Finding a crystal with a chosen minimum direct gap among sheets that contain sulfur

Which of 11 sheets that contain sulfur has a minimum direct gap of 1.17 eV, within 0.05 eV? We calculate the minimum direct gap with rev-vdW-DF2 in VASP 6.6.1, one candidate at a time.

Earlier calculations provide the mean nearest-neighbour distance of every candidate, as listed here.

```
candidate          form  mean nearest-neighbour distance (Å)
ZnPS3      single layer                                 2.15
Al2Ge2S5   single layer                                 2.52
Hf2Se3S        3 layers                                 2.61
ZrS2           2 layers                                 2.57
CdSnSeS        2 layers                                 2.62
ZrSnS4         2 layers                                 2.57
Sc2Ge2S5   single layer                                 2.60
In2SeS     single layer                                 2.58
ZrS3       single layer                                 2.35
HfSeS          3 layers                                 2.59
GaInS3         2 layers                                 2.35
```

We can use what earlier results tell us about sheets that contain sulfur. In these, the ones with a larger mean nearest-neighbour distance mostly have a smaller minimum direct gap, and this steers the search.

1. First up is Al2Ge2S5. Its minimum direct gap is 1.10 eV.
2. The value lies below the target, so we turn to ZrS3, whose mean nearest-neighbour distance of 2.35 Å is smaller. It comes out at 1.18 eV.

This is the crystal that meets the target, found after two runs.